Here the aim was a transverse speed of sound of 2.2 km/s, within 0.1 km/s, among 17 crystals of space group P6/mmm. Each candidate was calculated in turn at the MACE-MPA-0 level in MACE 0.3.16.

The mean atomic mass of each candidate is already known and listed below.

```
candidate      mean atomic mass (u)
BaPb5                           196
KAl9Co2                          33
GaIr3Ge2                        132
MgGa6Fe6                         60
CdRe3Ge2                        136
Li2LaAl3                         39
HfCo3P2                          70
YMn6Si2Ge2Sn2                    66
CaMg9Fe2                         31
CoCu2Ag                          73
Al2Mo                            50
AlB2                             16
MnIrGe2                          98
NbCo6Ge6                         68
YGa2                             76
ScZn5                            62
Li3LaMn2                         45
```

For crystals of space group P6/mmm, earlier results indicate that the transverse speed of sound is mostly lower where the mean atomic mass is higher. This served as a guide in the search.

Starting with AlB2, we obtain a transverse speed of sound of 4.7 km/s. Next, CdRe3Ge2 was chosen for its higher mean atomic mass of 136 u, since the previous value was too high. It yields 2.1 km/s. No other candidates were needed, because this crystal meets the target of 2.2 km/s within the tolerance.